Aim: find the pressure at which the volume per atom of InBiSb2Te6 (R3m) reaches 30.91 Å³, within 0.06 Å³. Calculations with LDA in CP2K answer this. Only the settings 0, 0.5, 1 and 2 GPa can be computed.

Run 1 is at 0 GPa. It gives 31.31 Å³. The value is too high. We know that pressure lowers the volume per atom. So we move to 1 GPa. The result is 30.60 Å³. A linear estimate from the last two runs gives about 0.56 GPa. The run is made at 0.5 GPa, the nearest setting. Result: 30.93 Å³. The target 30.91 Å³ is met within the tolerance. The search ends here.